We look for a shear modulus of 89.99 GPa, to within 3.00 GPa, among 11 crystals that contain gallium, calculating the candidates one by one with r2SCAN in the unnamed code.

Before starting, we gather the mean nearest-neighbour distances of the candidates from earlier calculations, as shown in the table below.

```
candidate,mean nearest-neighbour distance (Å)
AlGa2In3N6 (P31m),1.967
GaInS3 (R32),2.484
Cr4AlGa (P4/nmm),2.444
Al2GaInSb4 (P-4m2),2.693
Ga2In2SbP3 (Cmm2),2.476
Al2Ga2AsP3 (Fmm2),2.377
Y5GaN6 (P-6m2),2.253
GaInSe3 (P6_3/mmc),2.596
AlGa5N6 (R3),1.921
Lu2AlGaO6 (R3),1.963
Ga6SbAs5 (P3m1),2.464
```

Earlier results for crystals that contain gallium show that those with a larger mean nearest-neighbour distance mostly have a lower shear modulus, and we use this to guide the choice. The first candidate is Y5GaN6, and its shear modulus comes out as 42.33 GPa. That is too low, so next comes a crystal with a smaller mean nearest-neighbour distance: AlGa5N6, whose mean nearest-neighbour distance is 1.921 Å. It gives 116.94 GPa. Going by a linear estimate through the last two results, the target lies at a mean nearest-neighbour distance near 2.041 Å. Among the remaining crystals, AlGa2In3N6 is closest with 1.967 Å, and it gives 76.79 GPa. Too low, so we move to a smaller mean nearest-neighbour distance and try Lu2AlGaO6 (1.963 Å). Its result is 89.73 GPa. This crystal meets the target of 89.99 GPa within the tolerance, which ends the search after four runs.